Using MACE 0.3.16 with MACE-MPA-0, we locate the strain along [001] under uniaxial stress at which Al2CoRu (P4/mmm) reaches a density of 6.96 g/cm³ to within 0.01 g/cm³. The available settings are limited to -3, -1.5, 0, +1.5 and +3 %.

The search begins at 0 %, which gives 7.02 g/cm³. So far the result is too high. From physics, stretching a crystal usually lowers its density. This points to +1.5 %, and the run gives 6.96 g/cm³. The search therefore ends after two runs, since the result falls within the tolerance.